**Searching crystals of three elements for a target formation energy**

This entry identifies which of 11 crystals of three elements has a formation energy of −0.409 eV/atom, within 0.100 eV/atom. It calculates the formation energy for one candidate at a time with MACE-MPA-0+D3(BJ) in MACE.

Each candidate already has a calculated volume per atom from earlier work, listed here:

| candidate | structure | volume per atom (Å³) |
|---|---|---|
| HfGeO4 | P2_12_12 | 10.734 |
| SrHfO3 | Pnma | 13.656 |
| La3ReO8 | Cmcm | 14.088 |
| Al5InAs6 | P31m | 23.671 |
| MgZn3O4 | Pm-3m | 9.834 |
| LaGaO3 | Imma | 11.904 |
| La2SeO6 | C2/c | 14.337 |
| ZrTi3S8 | Cmmm | 19.752 |
| In2PN | R3m | 20.408 |
| Cd4HgTe5 | Cm | 35.144 |
| LiNO2 | Imm2 | 10.275 |

Among crystals of three elements, a larger volume per atom mostly goes with a higher formation energy, according to earlier results. The search uses this to choose candidates. A calculation for HfGeO4, the first candidate, gives a formation energy of −2.752 eV/atom. Since the value lies below the target, the search picks Al5InAs6, whose volume per atom of 23.671 Å³ is larger. It gives −0.376 eV/atom. This matches the target of −0.409 eV/atom, and the search ends after two runs.